For VCr2AlO6 (R3), the density depends on the biaxial strain in the (0001) plane. Runs with PBE in the unnamed code are used to find where it equals 4.69 g/cm³, within 0.01 g/cm³. Runs are possible at -2, -1, 0, +1 and +2 % and at no other setting.

The first run, at 0 %, gives 4.74 g/cm³.

The current value is too high. Since stretching a crystal usually lowers its density, the setting should move accordingly. The next run uses +1 %. Its value is 4.69 g/cm³.

The tolerance is satisfied. The search therefore ends.